At which pressure does the mean nearest-neighbour distance of Cs2O (R-3m) come to 2.75 Å, within 0.01 Å? Calculations with PBEsol in Quantum ESPRESSO 7.5 are used to answer this. Runs can be performed at 0, 2, 4 and 6 GPa, and at no other setting.

At 0 GPa, the first run yields 2.81 Å. It is known that pressure usually brings the atoms closer together. As the value was too high, the search moved to 2 GPa, and the result was 2.75 Å. This meets the target within the tolerance. In total, two runs were needed.